Step by step: screening crystals that contain silicon for their band gap

Here we search 13 crystals that contain silicon for one with a band gap of 1.188 eV, with a tolerance of 0.100 eV. Each step is an LDA calculation in PySCF 2.15.1 for a single candidate. The geometry of each crystal comes from an earlier relaxation with PBEsol, a separate method.

The table below gives the mean atomic mass of each candidate, which we know beforehand.

```
candidate              structure  mean atomic mass (u)
HfSiC2                       R3m                  57.6
TiSiC2                       R3m                  25.0
Si5Ge                       P3m1                  35.5
SiGe2                      P-3m1                  57.8
SiSn2Pb                      R3m                 118.2
Li2SiPbO4                 P3_121                  39.1
GeSiO3          cubic perovskite                  29.7
SiO2                      rutile                  20.0
La2AuPt3Si2Sn2                C2                 135.4
Hf3Co3SiGe2                  P-6                  98.4
HfSi2                   fluorite                  78.2
Si5C3                      P-43m                  22.1
SiGe7                       P3m1                  67.1
```

Earlier results for crystals that contain silicon show that those with a higher mean atomic mass mostly have a smaller band gap. We can use this to guide our choice. To begin, we take SiSn2Pb, which gives 0.000 eV. Since the value falls short, we look for a lower mean atomic mass. Hf3Co3SiGe2 has 98.4 u, and its result is 0.000 eV. The result is below the target. Following the rule of thumb, we move to a lower mean atomic mass and choose SiGe7 (67.1 u), which gives 0.000 eV. Too low. The next candidate should have a lower mean atomic mass, so we take Li2SiPbO4, at 39.1 u, and get 2.943 eV. A linear estimate from the last two results suggests a mean atomic mass of about 55.8 u. Among the crystals still left, HfSiC2 is nearest, at 57.6 u. Its result is 1.123 eV. This lies within the tolerance, so the search ends with this crystal.